**Which biaxial strain in the (100) plane gives the wanted volume per atom for Sc2GaIn3N6 (Cm)**

At which biaxial strain in the (100) plane does the volume per atom of Sc2GaIn3N6 (Cm) equal 11.410 Å³, within 0.020 Å³? Calculations with PBEsol in VASP settle it. The search is limited to -3, -2, -1 and 0 %. Runs cannot be made at any other setting.

The first run is at 0 %. It gives 11.659 Å³.

So far the result is too high. Since stretching a crystal usually gives it more volume, the search moves to -2 %. That run gives 11.408 Å³.

That is close enough to 11.410 Å³. No further runs are needed.

Interpolated between the runs, the value would be exactly 11.410 Å³ at about -1.98 %.